The question here concerns Al4GaAs3P2 (Imm2): for what share of As replaced by Sb is its density equal to 3.932 g/cm³, within 0.020 g/cm³? I address it with r2SCAN, as implemented in VASP. The available data are limited to the settings 0, 16.7, 66.7, 83.3 and 100 %.

The run at 0 %, with which I began, gives 3.530 g/cm³. I began at one end of the range of settings, and the result there was too low. All remaining candidates lie on the opposite side, so the second run uses 66.7 %. It gives 3.821 g/cm³. I continued in the same direction, to 83.3 %, since the previous step had not gone far enough. The result there is 3.878 g/cm³. The straight line through the previous two results meets the target near 99 %. I chose 100 % as the closest setting and obtained 3.935 g/cm³. The result falls within the tolerance, and four runs were enough to reach it.